Problem: determine the biaxial strain in the (001) plane that gives Sr2HfTiO6 (Pmm2) a strain normal to the plane of 1.486 % ± 0.300 %. Method: MACE-MPA-0, as run in MACE 0.3.16. Runs can be carried out at -3, -1.5, +1.5 and +3 %, and at no other setting.

At −3 %, the starting point, the result is 5.046 %.

Result so far: too high. Physical basis for the next step: a crystal that is stretched in a plane usually gets thinner across it. Next setting: +1.5 %, giving −1.054 %.

A straight line through the last two points puts the target near −0.4 %. We run at −1.5 %, the nearest available setting, and obtain 1.612 %.

The result lies within the tolerance of the target value, and the search stops after three runs.

The table below lists all runs described above, in the order in which they were made.

| strain (%) | normal strain (%) |
|---|---|
| −3 | 5.046 |
| 1.5 | −1.054 |
| −1.5 | 1.612 |